Using PET-OMAD-S in UPET, we search for the biaxial strain in the (0001) plane at which GaInSbP (R3m) has a mean nearest-neighbour distance of 2.5138 Å, to within 0.0006 Å. Calculations are available only at -1.5, -1, -0.5 and 0 %.

The first run, at −1 %, gives 2.5062 Å.
It is known that stretching a crystal usually moves its atoms apart. As the result was too low, the search moved to −0.5 % and obtained 2.5099 Å.
A straight line through the last two runs reaches the target at about +0.03 %. The nearest available setting, 0 %, gives 2.5137 Å.
This value falls within the tolerance, and no further runs are needed.

The runs described above are listed below in the order in which they were made.

| strain (%) | mean nearest-neighbour distance (Å) |
|---|---|
| −1 | 2.5062 |
| −0.5 | 2.5099 |
| 0 | 2.5137 |